# Screening films with (010) faces that contain silicon for a target work function

I looked for a work function of 4.660 eV, within 0.080 eV, among 11 films with (010) faces that contain silicon. Each candidate was calculated in turn, using PBEsol in VASP 6.6.1. Here is the mean nearest-neighbour distance of each candidate from earlier calculations.

| candidate | crystal structure | film | mean nearest-neighbour distance (Å) |
|---|---|---|---|
| HfTiSi2(010) | Pmn2_1 | 19.9 Å | 2.497 |
| CaMgSi(010) | Pnma | 4.4 Å | 2.712 |
| PdPtSi(010) | C2/m | 3.9 Å | 2.386 |
| HfTiSiGe(010) | P2_1/m | 5.5 Å | 2.524 |
| PtIrSi2(010) | P2_1/m | 3.5 Å | 2.350 |
| TaIrSi(010) | Pnma | 7.6 Å | 2.456 |
| TiTaSi4(010) | Amm2 | 7.1 Å | 2.468 |
| WMoSi4(010) | – | 8 Å, Si at the surface | 2.524 |
| W3Si4Ge2(010) | Fmm2 | 20.6 Å | 2.571 |
| NiSi(010) | Pmmn | 16.4 Å | 2.318 |
| ZrNiSi2(010) | Pmn2_1 | 11.3 Å | 2.425 |

I chose by mean nearest-neighbour distance. In earlier results for films with (010) faces that contain silicon, crystals with a larger mean nearest-neighbour distance mostly have a smaller work function.

I started with NiSi(010), which gave 4.921 eV.

The value was too high, so the next candidate needed a larger mean nearest-neighbour distance. PtIrSi2(010) has 2.350 Å. Its result was 4.707 eV.

This one fits, so I stopped here.